To find the biaxial strain in the (0001) plane that gives LaYAl2O6 (R32) a strain normal to the plane of 0.9 % (within 0.1 %), we ran a series of MACE-MPA-0 calculations in MACE. Only the settings -1.6, -0.8, +0.8 and +1.6 % can be used here, so any value in between has to be judged from these runs.

At +0.8 %, the result is -0.4 %. The current value is too low, and a crystal that is stretched in a plane usually gets thinner across it. This points to -1.6 % as the next setting. The run gives 0.8 %. This falls inside the tolerance, so no further runs are needed. In total the search took two runs.